A search is made among 13 crystals of space group P3m1 for a density of 7.20 g/cm³, within 0.20 g/cm³. One candidate at a time is calculated, with r2SCAN in VASP. The mean atomic mass of each candidate is already known and is listed below.

| candidate | mean atomic mass (u) |
|---|---|
| Mg7CdO8 | 25.7 |
| RbLiSO | 35.1 |
| HfSi2GeO8 | 36.3 |
| Ge2SnC3 | 50.0 |
| MgPb2Se2S | 104.8 |
| BeHg2SeS2 | 92.2 |
| TaNb4CrN6 | 57.4 |
| Sn2PbC3 | 80.1 |
| SiGe2C3 | 34.9 |
| GaB5As3P3 | 36.8 |
| AlIn2Bi3 | 147.3 |
| Ge3Sn2C | 77.9 |
| OsPbAsP | 125.8 |

Among crystals of space group P3m1, a higher mean atomic mass has mostly gone with a higher density in earlier results. The choice is guided by this.

The search starts with SiGe2C3, for which a density of 4.96 g/cm³ is obtained.

The value lies below the target. A higher mean atomic mass is therefore sought, and Sn2PbC3, at 80.1 u, gives 7.88 g/cm³.

From a straight line through the two latest results, a mean atomic mass of about 69.6 u is expected to meet the target. Ge3Sn2C, with 77.9 u, is nearest among the remaining ones. Result: 5.76 g/cm³.

No crystal was found after three runs. A mean atomic mass between 77.9 u and 80.1 u is indicated by the results and by the rule that guided the search. No untried candidate lies in this interval. The nearest value obtained was 7.88 g/cm³, for Sn2PbC3.